I searched for the biaxial strain in the (100) plane at which the calculated strain normal to the plane of HfO2 (P4_2/nmc) equals 2.01 % within 0.20 %. All runs used rev-vdW-DF2 in VASP. I could run the calculations only at the following settings: -2.4, -1.2, +1.2 and +2.4 %.

A first run at +2.4 % resulted in -1.84 %.

The last result was too low, and because a crystal that is stretched in a plane usually gets thinner across it, the following run used +1.2 %. It returned -0.93 %.

According to a linear estimate, the target lies at about -2.7 %. The run at -2.4 %, as close to this as the settings allow, gave 1.95 %.

With this value inside the tolerance, I ended the search, having made three runs.